Screening of crystals of the WC type for a given linear thermal expansion coefficient at 300 K

The search covers 10 crystals of the WC type. Linear thermal expansion coefficient at 300 K is calculated successively with PET-OMAD-S in UPET until a value within 0.2 ×10⁻⁶/K of 10.2 ×10⁻⁶/K is found. Values of the bulk modulus, known from earlier calculations, are:

| candidate | bulk modulus (GPa) |
|---|---|
| ZrTe | 100 |
| VSe | 147 |
| LiIr | 149 |
| CdPt | 156 |
| CuIr | 250 |
| LiPd | 92 |
| HfS | 158 |
| WP | 244 |
| TiSe | 120 |
| NbC | 261 |

Among crystals of the WC type, a higher bulk modulus has mostly gone with a smaller linear thermal expansion coefficient at 300 K in earlier results, and the search uses this.

1. For CuIr, the first candidate, the calculation gives 9.9 ×10⁻⁶/K.
2. Since the value is below the target, WP is chosen for its lower bulk modulus (244 GPa). Result: 4.9 ×10⁻⁶/K.
3. With WP, the search moved away from the target, showing that bulk modulus is not all that counts. Since the value is below the target, TiSe is chosen for its lower bulk modulus (120 GPa). Result: 10.2 ×10⁻⁶/K.

This crystal fits the search, which ends after three runs.